A search over crystals that contain oxygen for a given band gap

Which of 14 crystals that contain oxygen has a band gap of 7.723 eV, within 0.200 eV? The band gap is calculated for one candidate at a time, with HSE06@PBE in GPAW 26.7.0. Before the present calculations, all structures were relaxed with PBE.

For all candidates, the mean atomic mass is known in advance:

<table>
<tr><th>candidate</th><th>mean atomic mass (u)</th></tr>
<tr><td>YAlO3 (cubic perovskite)</td><td>33</td></tr>
<tr><td>Si2GeSnO8 (C2)</td><td>31</td></tr>
<tr><td>Sr2SiCO6 (R32)</td><td>31</td></tr>
<tr><td>TaAsO4 (Pnna)</td><td>53</td></tr>
<tr><td>CO2 (P6_322)</td><td>15</td></tr>
<tr><td>AlI3O9 (P6_3)</td><td>42</td></tr>
<tr><td>HfPbO3 (cubic perovskite)</td><td>87</td></tr>
<tr><td>ZnBe3O4 (I-42m)</td><td>20</td></tr>
<tr><td>AuSn2AsO6 (Pmm2)</td><td>61</td></tr>
<tr><td>Na7AgB4O10 (P1)</td><td>21</td></tr>
<tr><td>AuAsO3 (C2/c)</td><td>64</td></tr>
<tr><td>GePb2O6 (C2)</td><td>65</td></tr>
<tr><td>MgZrTa2O8 (Cm)</td><td>50</td></tr>
<tr><td>Li8SiGeO8 (Amm2)</td><td>16</td></tr>
</table>

Earlier results for crystals that contain oxygen show that those with a higher mean atomic mass mostly have a smaller band gap. This guides the choice of the next candidate.

1. We begin with AuAsO3, which gives 2.443 eV.
2. The value is below the target, which points to a lower mean atomic mass. Accordingly, CO2 (mean atomic mass 15 u) is calculated and gives 7.773 eV.

This agrees with the target of 7.723 eV within the tolerance, which identifies the crystal sought after two runs.